My goal was a mean nearest-neighbour distance of 2.3403 Å for Si (diamond), within 0.0008 Å, by adjusting the strain along [110] under uniaxial stress. I did the calculations in GPAW at the PBEsol level. I can't choose the setting freely. The runs can be done at -2, -1, 0, +1 and +2 % and at no other values.

I began with -1 %, which gave 2.3476 Å. The value so far was too high. Since stretching a crystal usually moves its atoms apart, I knew which side to go to, and the next run at -2 % gave 2.3398 Å. Close enough to the target, so I stopped here.